## Finding the pressure that gave Ti2CS (P6_3/mmc) a set volume per atom

Calculations with PBE in ABINIT were used to find the pressure that brought the volume per atom of Ti2CS (P6_3/mmc) to 12.43 Å³, within 0.03 Å³. The runs were limited to 0, 2, 4 and 8 GPa. No other settings were possible.

The first run, at 0 GPa, gave 12.52 Å³. So far the result was too high. It is known that pressure lowers the volume per atom. On that basis 4 GPa was chosen next. It gave 12.25 Å³. The last two results, joined by a straight line, put the target near 1.3 GPa. The next run was at 2 GPa, the closest available, and gave 12.38 Å³. The search stopped without success. Runs at the neighbouring settings 0 GPa and 2 GPa fell on either side of the target, 12.43 Å³, both outside the tolerance. 2 GPa was the closer, with 12.38 Å³. By linear interpolation the target corresponded to about 1.3 GPa.